### Screening crystals of space group R3 by elastic constant C11

This search runs through 10 crystals of space group R3, one calculation at a time, until one has an elastic constant C11 of 248.9 GPa, within 6.0 GPa. All calculations use MACE-MPA-0 in MACE. Previous calculations have established the mean nearest-neighbour distance of every candidate. These values are collected in the following table.

```
candidate      mean nearest-neighbour distance (Å)
Mg2ZrSiO6                                     1.90
MgZnCd2Sn4O12                                 2.09
FeNi2PO6                                      1.82
MgZnSi2O6                                     1.83
GaInBi2O6                                     2.12
Sc2SnPbO6                                     2.12
Zn3TeO6                                       1.99
HfTiCd2O6                                     2.04
Co3PdSi4                                      2.35
ScGa3O6                                       1.96
```

Earlier results for crystals of space group R3 show that those with a larger mean nearest-neighbour distance mostly have a lower elastic constant C11. This trend guides the choice among the candidates. We start with Sc2SnPbO6. Its elastic constant C11 is 237.1 GPa. The last result lies below the target, which calls for a smaller mean nearest-neighbour distance. The candidate MgZnCd2Sn4O12, at 2.09 Å, yields 253.9 GPa. The target of 248.9 GPa has now been reached closely enough, and this crystal ends the search after two runs.